The task is to find the share of As replaced by P at which SrZn2SbAs (P3m1) has a mean nearest-neighbour distance of 2.6580 Å, to within 0.0040 Å. The calculations use PET-OMAD-S in UPET. Only 0, 33.3, 66.7 and 100 % can be chosen as settings for a run.

At 0 %, the starting point, the result is 2.7025 Å.

The first run used a setting at one end of the range, and its value came out too high. That leaves only settings on one side, so the next run uses 66.7 %, which gives 2.6428 Å.

Since the results at 0 % and 66.7 % are on opposite sides of the target, the next run is at 33.3 %, in between. It gives 2.6599 Å.

This matches the target of 2.6580 Å within the tolerance, so the search stops after three runs.

If we interpolate between the runs, the value of exactly 2.6580 Å falls at about 37.0 %.

The following table summarises the runs discussed so far, from first to last.

<table>
<tr><th>share replaced (%)</th><th>mean nearest-neighbour distance (Å)</th></tr>
<tr><td>0</td><td>2.7025</td></tr>
<tr><td>66.7</td><td>2.6428</td></tr>
<tr><td>33.3</td><td>2.6599</td></tr>
</table>